Which of the crystals that contain phosphorus has the wanted minimum direct gap

The question here is which of 11 crystals that contain phosphorus has a minimum direct gap of 0.7 eV, within 0.1 eV. The minimum direct gap is calculated with r2SCAN in GPAW 26.7.0, one candidate at a time. The crystal structures were relaxed beforehand with a different method, LDA.

Each candidate's mean atomic mass is known in advance and appears in the table below.

\begin{tabular}{lrr}
\hline
candidate & structure & mean atomic mass (u) \\
\hline
GaIn5P6 & Pm & 69.14 \\
Al3In3As5P & P3m1 & 69.25 \\
In2AsP & Pmn2\_1 & 83.88 \\
BPO4 & P3\_121 & 17.63 \\
GaInP2 & Pmn2\_1 & 61.62 \\
Al4GaP5 & Imm2 & 33.25 \\
GaP & zinc blende & 50.35 \\
GaP & R-3m & 50.35 \\
In2AsP & P-4m2 & 83.88 \\
In3As2P & P3m1 & 87.55 \\
GaIn3P4 & P-43m & 67.26 \\
\hline
\end{tabular}

Earlier results for crystals that contain phosphorus show that those with a higher mean atomic mass mostly have a smaller minimum direct gap. This guides the choice of the next candidate. For the first candidate, Al4GaP5, the minimum direct gap comes out as 1.9 eV. The result lies above the target, so the search moves to a higher mean atomic mass. GaP (zinc blende), at 50.35 u, gives 2.7 eV. This did not go as the rule of thumb suggested: GaP (zinc blende) is further from the target. The mean atomic mass is only part of the picture, so we continue. Since the result exceeds the target, the next choice is Al3In3As5P, whose mean atomic mass of 69.25 u is higher. It yields 1.2 eV. The value is too high, which points to a higher mean atomic mass. The next choice, In2AsP (Pmn2_1) at 83.88 u, yields 0.7 eV. This is the crystal we were looking for, and the search ends here.